### Finding the pressure at which CoNi3SiGe (P3m1) reaches a target lattice parameter a

The question is at which pressure the lattice parameter a of CoNi3SiGe (P3m1) reaches 3.841 Å, within 0.002 Å. We answer it with LDA calculations in CP2K. Only 0, 3, 6 and 9 GPa are possible settings for a run here.

We start at 0 GPa and get 3.854 Å. We are too high at the moment. We know that pressure usually shortens the lattice parameters. That points to 6 GPa, which gives 3.827 Å. A linear estimate through the last two runs points to about 2.9 GPa. We run the nearest setting, 3 GPa, and obtain 3.840 Å. The result matches 3.841 Å within the tolerance, which ends the search after three runs.